### Finding a target minimum direct gap among crystals of space group P312 that contain oxygen

The task is to find, among 12 crystals of space group P312 that contain oxygen, a crystal with a minimum direct gap of 4.755 eV, give or take 0.100 eV. Calculations with r2SCAN, carried out in VASP, are made for one candidate after another. The structures used here were not relaxed with the same method but had been relaxed beforehand with PBE.

For each candidate, the mean atomic mass is known in advance, as shown in the following table.

```
candidate  mean atomic mass (u)
LaZrTaO6                   56.3
LaTiAsO6                   39.7
SrMoGeO6                   39.1
LaTiTaO6                   51.5
LaTiBiO6                   54.6
CaMoGeO6                   33.9
LiNiClO6                   21.9
LiPtClO6                   37.1
LaHfTaO6                   66.0
BaMoGeO6                   44.7
LaTiSbO6                   44.9
PbSbAsO6                   55.5
```

For crystals of space group P312 that contain oxygen, earlier results suggest that the mean atomic mass and the minimum direct gap tend to rise together: a higher mean atomic mass mostly comes with a larger minimum direct gap. This guides the choice of candidates.

Taking SrMoGeO6 first, we obtain 2.318 eV. That result is too low, so a crystal with a higher mean atomic mass comes next: LaHfTaO6, whose mean atomic mass is 66.0 u. It gives 4.808 eV. Because this result meets the target of 4.755 eV within the tolerance, this crystal is the one the search was after.